# Finding the pressure that gives TaNb4N5 (C2/m) a desired mean nearest-neighbour distance

At which pressure does the mean nearest-neighbour distance of TaNb4N5 (C2/m) come to 2.1606 Å, within 0.0010 Å? We settle this by calculations with MACE-MPA-0 in MACE. Calculations are available only at the following settings: 0, 5, 10 and 15 GPa.

At 15 GPa, the first run gives 2.1424 Å.

The value so far is too low. Since pressure usually brings the atoms closer together, the next setting to try is 5 GPa, which gives 2.1600 Å.

With that, the target is met within the tolerance, and the search ends.